Setting the minimum direct gap of AlGaIn2O6 (P-6m2) by variation of strain along [11-20] under uniaxial stress

Calculations with HSE06+D3(BJ)-ATM, performed in the unnamed code, were used to establish at which strain along [11-20] under uniaxial stress the minimum direct gap of AlGaIn2O6 (P-6m2) came to 4.107 eV within a tolerance of 0.008 eV. These calculations were performed on structures relaxed in advance with LDA. Runs were possible only at the following settings: -3, -1.5, 0, +1.5 and +3 %.

A first calculation was carried out at +1.5 % and gave 4.067 eV.
The value was below the target. To establish the direction of change, a second run was made at +3 %, and it gave 4.022 eV.
A straight line through the last two results reached the target at about +0.2 %. The nearest available setting was 0 %, which gave 4.108 eV.
The value was within the tolerance, so the search concluded after three runs.

All runs from the preceding account are collected in the table below, in chronological order.

```
strain (%)  minimum direct gap (eV)
1.5                           4.067
3                             4.022
0                             4.108
```